The task is to identify which of 9 crystals that contain gold has a density within 0.3 g/cm³ of 17.4 g/cm³, calculating the density with PBE in VASP 6.6.1 for one candidate at a time.

The mean atomic mass of each candidate, known beforehand, is listed here.

\begin{tabular}{lr}
\hline
candidate & mean atomic mass (u) \\
\hline
AlAu2 (P4/nmm) & 140.31 \\
CuAu (P2\_13) & 130.26 \\
CaAuRu2 (Cmcm) & 109.80 \\
AuIr (rock salt) & 194.59 \\
Au4Rh5Ru7 (C2) & 125.62 \\
Au2Os (P6/mmm) & 194.72 \\
Au2Sb (Pn-3m) & 171.90 \\
AuPd (WC type) & 151.69 \\
AuMo3Pb (Pm-3m) & 138.40 \\
\hline
\end{tabular}

The search draws on a trend seen earlier for crystals that contain gold: a higher mean atomic mass mostly comes with a higher density.

The search begins with AlAu2, which gives 12.9 g/cm³. That is too low, so a crystal with a higher mean atomic mass comes next: Au2Sb, with a mean atomic mass of 171.90 u. It gives 8.0 g/cm³. Contrary to the rule of thumb, Au2Sb lies further from the target than the previous candidate. The mean atomic mass evidently does not decide the outcome alone, and the search goes on. To bring the value up, Au2Os is chosen for its higher mean atomic mass of 194.72 u. It yields 19.1 g/cm³. A straight line through the last two results puts the target at a mean atomic mass of about 191.23 u. Of the remaining crystals, AuIr comes nearest (194.59 u) and gives 17.4 g/cm³. With this result the crystal in question is found, after four runs.